### Selecting one of the crystals that contain tellurium by its mean nearest-neighbour distance

Among 12 crystals that contain tellurium, we seek one whose mean nearest-neighbour distance is 2.4599 Å, to within 0.0200 Å. Each candidate is calculated in turn with PET-OMAD-S, using UPET 0.3.1.

The known values of the mean atomic mass for the candidates are given in the following table.

| candidate | mean atomic mass (u) |
|---|---|
| MgCdHgTe3 (Imm2) | 120 |
| KCuTe (P6_3/mmc) | 77 |
| HfTe2 (CdI2 type) | 145 |
| Zn3Cd3Te5S (Cm) | 100 |
| KLiCu2Te2 (P-3m1) | 71 |
| Te3Se (Im-3m) | 115 |
| CaMgTe2 (P3m1) | 80 |
| Zn2Hg2TeSe3 (Pm) | 112 |
| Nb3Ag2TeS6 (Amm2) | 68 |
| InTe (C2/m) | 121 |
| MgTe2 (R-3m) | 93 |
| Sc2TeO2 (I4/mmm) | 50 |

The choice is guided by a tendency seen in earlier results for crystals that contain tellurium: a higher mean atomic mass mostly goes with a larger mean nearest-neighbour distance. For Zn2Hg2TeSe3, the first candidate, the mean nearest-neighbour distance is found to be 2.5152 Å. The value lies above the target, which points to a crystal with a lower mean atomic mass. For Zn3Cd3Te5S, with 100 u, the result is 2.5937 Å. For Zn3Cd3Te5S, the value moved away from the target rather than toward it. The mean atomic mass is therefore not the only factor, and the search goes on. Since the value is too high, the next candidate should have a lower mean atomic mass. We choose CaMgTe2 (80 u), which gives 2.8467 Å. The rule of thumb fails for CaMgTe2, whose result lies further from the target. Other factors besides the mean atomic mass must play a part. We continue the search. Since the value is too high, the next candidate should have a lower mean atomic mass. We choose Sc2TeO2 (50 u), which gives 2.3093 Å. A linear estimate from the last two results places the target near a mean atomic mass of 58 u. The closest remaining candidate is Nb3Ag2TeS6, with 68 u. It yields 2.4684 Å. This meets the requirement, and the search is complete after five runs.